Matching a required volume per atom within crystals of four elements

Goal: among 12 crystals of four elements, find one with a volume per atom of 20.529 Å³ within 0.800 Å³. The volume per atom is computed with PBEsol in VASP for one candidate after another. The mean atomic mass of each candidate is known in advance, as listed here.

\begin{tabular}{lrr}
\hline
candidate & structure & mean atomic mass (u) \\
\hline
LiCo2AuO4 & C2/m & 48.22 \\
Cs2LiGaI6 & P4/mmm & 110.39 \\
Ti2VCN2 & Immm & 31.12 \\
LuYP2O8 & I-4m2 & 37.82 \\
GaInAsP & P222\_1 & 72.61 \\
Ag6SbPS6 & R3 & 70.88 \\
Mn2FePd4Pt & Pmm2 & 98.31 \\
La2YTiO6 & P3m1 & 51.06 \\
AlGaInSb3 & P3m1 & 96.13 \\
MgZnAl4Te8 & F-43m & 87.03 \\
CaLaPd4As4 & C2/m & 90.44 \\
ScCuSn2O6 & Amm2 & 44.19 \\
\hline
\end{tabular}

I picked the candidate using earlier results for crystals of four elements, where the volume per atom is mostly larger when the mean atomic mass is higher. The first candidate is Cs2LiGaI6, with a volume per atom of 38.281 Å³. That is too high, so the next candidate should have a lower mean atomic mass. I chose La2YTiO6, whose mean atomic mass is 51.06 u. It gives 13.736 Å³. A linear estimate from the last two results points to a mean atomic mass near 67.48 u. The closest remaining crystal is Ag6SbPS6, at 70.88 u, which gives 20.823 Å³. That matches the target of 20.529 Å³, and the search ends after three runs.